Which of 12 crystals that contain yttrium has an elastic constant C11 of 232.0 GPa, within 10.0 GPa? We calculate the elastic constant C11 with PET-MAD-S 1.6 in UPET, one candidate at a time.

Earlier calculations give the mean nearest-neighbour distance of each candidate:

```json
[
  {"candidate": "YAl2InN4", "structure": "I-4", "mean nearest-neighbour distance (Å)": 1.9853},
  {"candidate": "RbYCdN2", "structure": "P-4m2", "mean nearest-neighbour distance (Å)": 2.4888},
  {"candidate": "YSc4N5", "structure": "I4/m", "mean nearest-neighbour distance (Å)": 2.2129},
  {"candidate": "Y4P2S3", "structure": "P-43m", "mean nearest-neighbour distance (Å)": 2.6744},
  {"candidate": "YScInN3", "structure": "I4mm", "mean nearest-neighbour distance (Å)": 2.2570},
  {"candidate": "YPt3", "structure": "Cu3Au type", "mean nearest-neighbour distance (Å)": 2.9038},
  {"candidate": "LuYMgOs", "structure": "F-43m", "mean nearest-neighbour distance (Å)": 3.0257},
  {"candidate": "YH2", "structure": "fluorite", "mean nearest-neighbour distance (Å)": 2.2579},
  {"candidate": "YTe", "structure": "rock salt", "mean nearest-neighbour distance (Å)": 3.0769},
  {"candidate": "YScIn2N4", "structure": "P3m1", "mean nearest-neighbour distance (Å)": 2.1501},
  {"candidate": "Y2ScAlGa4N8", "structure": "P3m1", "mean nearest-neighbour distance (Å)": 1.9853},
  {"candidate": "YSc2N3", "structure": "P4/mmm", "mean nearest-neighbour distance (Å)": 2.2545}
]
```

Among crystals that contain yttrium, earlier results link mean nearest-neighbour distance and elastic constant C11: those with a larger mean nearest-neighbour distance mostly have a lower elastic constant C11. This helps us pick. We calculate RbYCdN2 first. It gives 99.2 GPa. Below the target. Next candidate: YAl2InN4, with a smaller mean nearest-neighbour distance of 1.9853 Å. Result: 231.0 GPa. That matches the target. The search stops here.